The aim is to find the pressure at which the change in volume per atom of Zr2HfO6 (Immm) reaches -4.368 %, within 0.200 %. Calculations with PET-OMat-S in UPET answer this. The set of possible settings was limited to 4, 8, 12 and 16 GPa.

At 4 GPa, the calculation yields -1.636 %. Since the first setting lies at one end of the range, a result that is too high leaves only one side open. The search moves to 12 GPa. This run gives -4.465 %. The tolerance is met, and the search stops after two runs.